## A target volume per atom among crystals of space group P2_1/m that contain sulfur

Calculations with PET-MAD-S 1.6+D3(BJ) in UPET are run on one candidate at a time to find which of 8 crystals of space group P2_1/m that contain sulfur has a volume per atom of 20.46 Å³, within 0.30 Å³.

The known mean atomic masses of the candidates are given in the table that follows.

| candidate | mean atomic mass (u) |
|---|---|
| TiS3 | 36 |
| HfS2 | 81 |
| Sb2SeSI2 | 101 |
| NaHS | 19 |
| Sb4Se3S3 | 82 |
| WMoSe3S | 91 |
| ZrS3 | 47 |
| Mo2SeS3 | 61 |

The choice of candidates followed a trend seen in earlier results for crystals of space group P2_1/m that contain sulfur, where a higher mean atomic mass mostly comes with a larger volume per atom.

1. Calculating Mo2SeS3 first yields a volume per atom of 18.55 Å³.
2. That result is too low, so the next candidate is a crystal with a higher mean atomic mass: HfS2, whose mean atomic mass is 81 u. It gives 19.62 Å³.
3. Drawing a straight line through the two most recent results places the target near a mean atomic mass of 97 u. The nearest remaining candidate is Sb2SeSI2 (101 u), which yields 31.00 Å³.
4. According to a linear estimate based on the last two results, a mean atomic mass of about 82 u should meet the target. Of the remaining candidates, Sb4Se3S3 lies closest at 82 u, and the calculation returns 26.19 Å³.

The search ended after four runs without a match. Taken together, the results so far and the rule that guided the search point to a crystal with a mean atomic mass between 81 u and 82 u, but none of the untried candidates falls in that range. The closest result was that of HfS2, at 19.62 Å³.